Question: which of these 11 crystals of space group P6_3/mmc reaches a minimum direct gap of 3.949 eV, within 0.100 eV? I answer it by calculating candidates one by one with HSE06 in the unnamed code. I did not relax the structures again, as this had been done beforehand with PBEsol.

I use the known mean atomic mass of the candidates, given in the following table.

| candidate | mean atomic mass (u) |
|---|---|
| TlBiS2 | 119.37 |
| AlInO3 | 37.96 |
| Na3Sb | 47.68 |
| ScInO3 | 41.55 |
| InTlS2 | 95.83 |
| ScTlS2 | 78.36 |
| GaCuO2 | 41.32 |
| AlCuO2 | 30.63 |
| InCuO2 | 52.59 |
| Si | 28.09 |
| GaInO3 | 46.51 |

I choose using a trend from earlier results for crystals of space group P6_3/mmc: where the mean atomic mass is higher, the minimum direct gap is mostly smaller.

1. My first choice is TlBiS2, which gives 0.878 eV.
2. The result is below the target. Next I try GaInO3, whose mean atomic mass is lower (46.51 u), and obtain 3.462 eV.
3. A straight line through the last two results puts the target at a mean atomic mass of about 32.78 u. Of the crystals left, AlCuO2 comes nearest (30.63 u), and it gives 4.025 eV.

This crystal is the answer, and I need no further candidates.